# Selection among crystals that contain selenium by bulk modulus

We search 9 crystals that contain selenium for a bulk modulus of 63 GPa, allowing a tolerance of 2 GPa. Each candidate is treated individually with the unnamed code at the r2SCAN+rVV10 level.

The volume per atom of each candidate, known from earlier calculations, is listed below.

| candidate | structure | volume per atom (Å³) |
|---|---|---|
| PbSe | C2/m | 31.766 |
| WMoSe6 | Amm2 | 24.357 |
| TaCu3Se4 | P-43m | 22.106 |
| Zn3Hg3TeSe3S2 | P31m | 25.275 |
| ZrSeS | P3m1 | 24.236 |
| Hf2SeS3 | P3m1 | 23.064 |
| W3MoSe8 | P-6m2 | 20.663 |
| ZnBe3Te2SeS | Cm | 20.225 |
| GePb3Se4 | C2/m | 30.054 |

Within crystals that contain selenium, a larger volume per atom has mostly been found together with a lower bulk modulus in previous results, and this observation informs which candidate is examined next.

We begin with ZnBe3Te2SeS, for which the bulk modulus comes out as 69 GPa. The value lies above the target. The next candidate, TaCu3Se4, has a larger volume per atom of 22.106 Å³ and gives 41 GPa. From a straight line through the last two results, a volume per atom of about 20.628 Å³ is expected to meet the target. The remaining candidate nearest to this is W3MoSe8, at 20.663 Å³, giving 51 GPa. After three runs, no crystal satisfying the criterion was identified. The closest result is 69 GPa for ZnBe3Te2SeS. According to the guiding rule and the data collected, the sought crystal should exhibit a volume per atom between 20.225 Å³ and 20.663 Å³, and none of the candidates not yet examined lies there.